Using LDA in the unnamed plane-wave code, we search for the biaxial strain in the (0001) plane at which the density of WMo3N4 (P3m1) comes to 11.44 g/cm³, allowing a deviation of 0.03 g/cm³. Our calculations admit no settings other than -1.6, -0.8, 0, +0.8 and +1.6 %.

The first run, at +1.6 %, gives 11.05 g/cm³. The value so far is too low. Since stretching a crystal usually lowers its density, the next run moves to 0 %, which gives 11.30 g/cm³.

A straight line through the last two runs reaches the target at about -0.90 %. The nearest available setting is -0.8 %, and it gives 11.43 g/cm³. With this value inside the tolerance, the search stops. It takes three runs in all.